## Shear modulus across crystals that contain oxygen

The question is which of 9 crystals that contain oxygen has a shear modulus of 45.00 GPa, within 3.00 GPa. I calculated the shear modulus for one candidate at a time, with MACE-MPA-0 in MACE. Earlier calculations give the formation energy of each candidate. Here they are:

| candidate | formation energy (eV/atom) |
|---|---|
| ScTaGe2O6 (Amm2) | -2.4144 |
| Ir3RuO8 (Immm) | -1.0008 |
| CuAg2O3 (C2/c) | -0.3929 |
| Si2GeSnO8 (C2) | -2.2970 |
| ScInAg2O4 (P-3m1) | -1.7992 |
| BaSrHfTiO6 (I-4) | -3.3834 |
| Ba4Zr5PbO15 (P4/mmm) | -3.2122 |
| TiSnO4 (Pmmm) | -2.4669 |
| SiGe3N4O2 (P1) | -0.9122 |

For crystals that contain oxygen, earlier results link the two properties in opposite directions. Those with a higher formation energy mostly have a lower shear modulus. I picked candidates on that basis.

The first candidate is TiSnO4. Its shear modulus comes out as 90.38 GPa.

The value is too high. Next came Ir3RuO8, with a higher formation energy of -1.0008 eV/atom. That gives 83.72 GPa.

The result is above the target. I moved to a crystal with a higher formation energy, CuAg2O3 with -0.3929 eV/atom. It comes out at 13.83 GPa.

The last two results, on a straight line, reach the target at a formation energy near -0.6640 eV/atom. Among the candidates left, SiGe3N4O2 is nearest with -0.9122 eV/atom. It comes out at 61.91 GPa.

The short answer is that the search found nothing. In total it took four runs. Based on what we computed and on the search rule, the formation energy we need lies between -0.9122 eV/atom and -0.3929 eV/atom. I went through the candidates we had not tried yet. None of them has a formation energy in that range. The best we got was 61.91 GPa, for SiGe3N4O2.